Required pressure for a target density in Ag (fcc)

We need the pressure that brings the density of Ag (fcc) to 11.30 g/cm³, within 0.04 g/cm³. Runs are made with PET-OMAD-S in UPET. We can run at 0, 3, 6 and 9 GPa and at no other setting.

We begin at 0 GPa and get 10.79 g/cm³. It is known that pressure raises the density. The value is too low, so 3 GPa is the next setting. It gives 11.05 g/cm³. The last two points, joined by a straight line, hit the target near 5.9 GPa. Next run: 6 GPa. Result: 11.28 g/cm³. The result is close enough to 11.30 g/cm³. The search ends here, after three runs.